### Setting the volume per atom of KAg3Se2 (C2/m) by varying the biaxial strain in the (010) plane

The volume per atom of KAg3Se2 (C2/m) depends on the biaxial strain in the (010) plane. Runs with PET-MAD-S 1.6 in UPET are used to find where it comes to 24.516 Å³, within 0.040 Å³. Runs can only be done at 0, +0.8, +1.6 and +2.4 %. Nothing in between is available.

Starting at 0 %, the calculation returns 24.255 Å³. We know that stretching a crystal usually gives it more volume. With the value so far too low, the next setting to try is +1.6 %. It gives 24.755 Å³. Joining the last two results by a straight line gives about +0.84 % for the target. At +0.8 %, the nearest setting, the result is 24.493 Å³. The target of 24.516 Å³ is met within the tolerance, and the search finishes after three runs.